Task: among 11 copper-doped crystals, locate one whose substitution energy lies within 0.08 eV of 0.51 eV. Each candidate gets its own MACE-MPA-0+D3(BJ) calculation in MACE. Below, the table gives each candidate with its distance to the site's neighbours from earlier calculations.

| candidate | crystal structure | defect | mean distance to neighbours (Å) |
|---|---|---|---|
| ZnF2 | rutile | Cu-doped, cell of 24 atoms | 2.0471 |
| Mg3ZnO4 | P4/mmm | Cu-doped, cell of 32 atoms | 2.1462 |
| Y2NiPdBi2 | R3m | Cu-doped, cell of 24 atoms | 2.8425 |
| MgZnO2 | P3m1 | Cu-doped, cell of 32 atoms | 2.0067 |
| SnS2 | P6_3mc | Cu-doped, cell of 24 atoms | 2.4217 |
| ZnS | zinc blende | Cu-doped, cell of 32 atoms | 2.2850 |
| MgZn2O3 | R3 | Cu-doped, cell of 24 atoms | 2.0065 |
| ZnSiN2 | R3m | Cu-doped, cell of 28 atoms | 1.9724 |
| ZnCdO2 | P3m1 | Cu-doped, cell of 32 atoms | 2.0398 |
| ZnSnTe2 | R3m | Cu-doped, cell of 28 atoms | 2.5328 |
| SrTiO3 | cubic perovskite | Cu-doped, cell of 35 atoms | 1.9602 |

Earlier results for copper-doped crystals show that those with a larger distance to the site's neighbours mostly have a lower substitution energy. This guides the choice of candidates.

We begin the search at Cu-doped SnS2, which yields 2.70 eV. Since the value is too high, we try Cu-doped ZnSnTe2, which has a larger distance to the site's neighbours (2.5328 Å). Result: 0.77 eV. That is too high, so we move to a crystal with a larger distance to the site's neighbours: Cu-doped Y2NiPdBi2, at 2.8425 Å. It gives 0.51 eV. This is the crystal we want, and the search ends.